The question is at which pressure the lattice parameter c of MgO (P6_3/mmc) reaches 4.173 Å, within 0.007 Å. I answer it with r2SCAN calculations in the unnamed code. My runs are limited to 0, 4, 8, 12 and 16 GPa.

At 0 GPa the result is 4.185 Å.

Status: the value is too high. From physics, pressure usually shortens the lattice parameters. I therefore ran 4 GPa next, which returned 4.151 Å. I have to report that none of the settings fits. 0 GPa and 4 GPa are neighbours and bracket 4.173 Å, but both are outside tolerance. Of the two, 0 GPa is closer at 4.185 Å. A linear estimate between them gives about 1.4 GPa.